## Worked solution: matching the mean nearest-neighbour distance of WTeS (R3m) by choice of biaxial strain in the (0001) plane

Problem: at which biaxial strain in the (0001) plane does the mean nearest-neighbour distance of WTeS (R3m) reach 2.5130 Å, within 0.0005 Å? I answer this with PET-MAD-S 1.6+D3(BJ) calculations in UPET. For the calculations, I am limited to -1.5, -1, -0.5 and 0 %.

A first run at 0 % yields 2.5195 Å. The result is too high. I know that stretching a crystal usually moves its atoms apart, so the next setting is −0.5 %. It gives 2.5162 Å.

From the last two points, a straight line gives roughly −0.98 %. The closest setting I can use is −1 %, and it gives 2.5128 Å. With this I have met the target of 2.5130 Å after three runs.

For reference, here are all the runs described above, in the order they were carried out.

```
strain (%)	mean nearest-neighbour distance (Å)
0	2.5195
-0.5	2.5162
-1	2.5128
```